The study seeks the share of Al replaced by Ga at which Al2O3 (C2/m) has a lattice parameter a of 12.059 Å, within 0.020 Å. We run MACE-MPA-0+D3(BJ) in MACE 0.3.16 to find it. Runs are available at 0, 25, 50, 75 and 100 % and at no other setting.

The first run, at 100 %, gives 12.324 Å. With the first run at an end setting already too high, the search continues in the one direction left open. It tries 75 % and obtains 12.187 Å.

From the last two runs, a linear estimate puts the target at about 52 %. The run at 50 %, the nearest available setting, returns 12.050 Å. This is within the tolerance, so the search ends.